The question: at which biaxial strain in the (0001) plane does the in-plane stress of AlInP2 (R3m) reach 1.541 GPa, within 0.300 GPa? We answer it with PBE calculations in the unnamed code. The setting is limited to a fixed set. It can take -2, -1, +1 and +2 %, and nothing in between.

Starting at +2 % gives 2.827 GPa. We try +1 % next, because the value is too high and more stretching needs more tensile stress. The run gives 1.462 GPa. That is close enough to 1.541 GPa. We stop here. For exactly 1.541 GPa, interpolation gives a setting of about +1.06 %.